Going through bismuth-doped crystals to match a substitution energy

Which of 13 bismuth-doped crystals has a substitution energy of 4.4 eV, within 0.1 eV? To find out, we run PBE calculations in GPAW, one candidate per run.

Earlier calculations have the distance to the site's neighbours for all the candidates, listed below.

```
candidate,crystal structure,defect,mean distance to neighbours (Å)
Li2S,Immm,"Bi-doped, +3.6% biaxial strain in the (110) plane, cell of 24 atoms",2.73
Cu2HgSiSe4,I-4,"Bi-doped, cell of 32 atoms",2.77
MoS2,–,"Bi-doped, sheet, cell of 36 atoms",2.70
CoNi3Si8,Pm-3m,"Bi-doped, cell of 24 atoms",2.52
TaSiC2,P3m1,"Bi-doped, cell of 36 atoms",2.30
Ge3TeSeS,Cm,"Bi-doped, −1.5% biaxial strain in the (11-20) plane, cell of 24 atoms",3.06
SnGeSiC,R3m,"Bi-doped, cell of 32 atoms",2.63
KMgAs,Pmmn,"Bi-doped, −3% biaxial strain in the (100) plane, cell of 24 atoms",2.95
YAl2Ge2,P-3m1,"Bi-doped, cell of 30 atoms",2.81
PtTe2,–,"Bi-doped, sheet, cell of 36 atoms",3.05
Si4Ge3C,P-43m,"Bi-doped, cell of 32 atoms",2.59
Co3Sn2S2,R-3m,"Bi-doped, cell of 28 atoms",2.74
GeSiC2,P-4m2,"Bi-doped, cell of 32 atoms",2.20
```

We can lean on earlier results here. For bismuth-doped crystals, a larger distance to the site's neighbours mostly comes with a lower substitution energy.

First up is Bi-doped MoS2, at 5.6 eV. The value is too high. A crystal with a larger distance to the site's neighbours is taken next, Bi-doped KMgAs (2.95 Å), and gives 2.9 eV. Taking a straight line through the last two results, the target lands at a distance to the site's neighbours near 2.81 Å, so we try Bi-doped YAl2Ge2, at 2.81 Å, and get 1.2 eV. So Bi-doped YAl2Ge2 is a step the wrong way, which tells us there's more to this than the distance to the site's neighbours. To raise the result, the next crystal has a smaller distance to the site's neighbours: Bi-doped Li2S, 2.73 Å, giving 4.3 eV. Here we have it: this crystal is the one we wanted.